### Matching a target band gap among crystals of space group Pm

The aim is to find, among 9 crystals of space group Pm, one with a band gap of 0.6 eV, give or take 0.1 eV. Candidates are calculated one by one with HSE06 in VASP. Before these calculations, the crystal structures were relaxed with PBE. For every candidate, the mean atomic mass is known in advance, as the table shows.

<table>
<tr><th>candidate</th><th>mean atomic mass (u)</th></tr>
<tr><td>BaSrTi2O6</td><td>41.7</td></tr>
<tr><td>Mn2ZnCdS4</td><td>52.0</td></tr>
<tr><td>Li2SbH2Cl</td><td>28.9</td></tr>
<tr><td>Mn2ZnCdTe4</td><td>99.8</td></tr>
<tr><td>ScAl2InN4</td><td>33.7</td></tr>
<tr><td>Mn2ZnCdSe4</td><td>75.4</td></tr>
<tr><td>Sc3AlN4</td><td>27.2</td></tr>
<tr><td>ScIn2BN4</td><td>42.7</td></tr>
<tr><td>CdHg5S6</td><td>109.0</td></tr>
</table>

Earlier results for crystals of space group Pm show that those with a higher mean atomic mass mostly have a smaller band gap, which helps guide the choice. First up is Mn2ZnCdS4, which gives 2.0 eV. The result is above the target. Moving to a higher mean atomic mass, we try Mn2ZnCdTe4 (99.8 u), which gives 1.5 eV. That is too high, so a crystal with a higher mean atomic mass is next: CdHg5S6, whose mean atomic mass is 109.0 u. It gives 0.6 eV. This crystal meets the target, so the search is done.